We look for the biaxial strain in the (001) plane at which In4SbAs3 (P-43m) has a mean nearest-neighbour distance of 2.679 Å, within 0.001 Å, using PBEsol in VASP 6.6.1. The set of possible settings is limited to 0, +1, +2 and +3 %.

The search begins with a run at +2 %, which gives 2.686 Å.

The current result is too high. We know that stretching a crystal usually moves its atoms apart, so we move to +1 %, and the value there is 2.679 Å. The result lies within the tolerance, and the search is done after two runs.